This search targets a band gap of 1.26 eV, within 0.01 eV, for ZnO (zinc blende). The variable is the thickness of a film with (110) faces, and PBE calculations in Quantum ESPRESSO 7.5 supply each value. Runs are available at 6.5, 8.2, 9.8 and 11.5 Å and at no other settings.

Starting at 11.5 Å, we find 1.10 eV. Because the opening run already sits at the end of the range and falls short of the target, the search can only continue in one direction. The next run uses 8.2 Å and yields 1.25 eV. With this result inside the tolerance, the search concludes.